Using MACE-MPA-0 in MACE, we will calculate the maximum zone-centre phonon frequency without LO shift of 14 crystals that contain scandium one by one until we find one at 818.72 cm⁻¹, allowing a deviation of 20.00 cm⁻¹. Before we start, let's look at the mean nearest-neighbour distance of each candidate, as found in earlier calculations.

```
candidate             mean nearest-neighbour distance (Å)
ScGaO3 (R3)                                          2.00
Sc2Al3BN6 (P3m1)                                     1.85
ScGaN2O8 (P-4)                                       1.48
ScNbBr2N2 (P-6m2)                                    2.20
LuSc2N3 (Immm)                                       2.27
Sc2Al4FeGe2 (I4/mmm)                                 2.57
ScInAu2S4 (P222_1)                                   2.38
Sc2CoSn (P4/mmm)                                     2.81
Y2ScNbO7 (Cm)                                        1.99
Sc2TiGeO7 (Cm)                                       1.85
YScTi2O6 (P-3m1)                                     2.04
LaScTaNbO8 (P2)                                      1.99
LuSc2AlO6 (P4/mmm)                                   2.03
YSc3Al2O9 (P3m1)                                     2.08
```

Here a trend helps: among crystals that contain scandium, a larger mean nearest-neighbour distance mostly goes with a lower maximum zone-centre phonon frequency without LO shift, according to earlier results. This guides which candidate to try next. First on the list is Sc2CoSn, which gives a maximum zone-centre phonon frequency without LO shift of 220.59 cm⁻¹. That falls short, so the next candidate is ScGaO3, with a smaller mean nearest-neighbour distance of 2.00 Å. Its result is 625.79 cm⁻¹. From the last two results, a linear estimate points to a mean nearest-neighbour distance of roughly 1.61 Å. We try ScGaN2O8, whose mean nearest-neighbour distance of 1.48 Å is nearest, and obtain 907.78 cm⁻¹. Because the result is too high, we choose Sc2Al3BN6, whose mean nearest-neighbour distance of 1.85 Å is larger. Its result is 1002.25 cm⁻¹. This time the rule of thumb did not hold: Sc2Al3BN6 took us further from the target. Clearly the mean nearest-neighbour distance is not the only factor, so we go on. Because the result is too high, we choose Y2ScNbO7, whose mean nearest-neighbour distance of 1.99 Å is larger. Its result is 823.17 cm⁻¹. That value is close enough to the target of 818.72 cm⁻¹, and this crystal is the one the search was after. It took five runs.